At which biaxial strain in the (001) plane does the band gap of GeC3O8 (C2) come to 4.429 eV, within 0.004 eV? This is determined with optB88-vdW in CP2K. Structural relaxation was carried out beforehand with r2SCAN. Runs exist for 0, +1.5, +3 and +4.5 % and for no other setting.

At 0 %, the first run yields 4.451 eV. The first run, at the limit of the available settings, gave too high a value. Only the settings on one side are left, and +3 % is tried next: 4.423 eV. The target lies between the results at 0 % and +3 %, so the next run is at +1.5 %, between them. It gives 4.441 eV. Neither +1.5 % nor +3 %, which are neighbours among the available settings, gives a result within tolerance, although the target 4.429 eV lies between their results. Of the two, +3 % is closer, with 4.423 eV. A linear estimate places the target at about +2.5 %.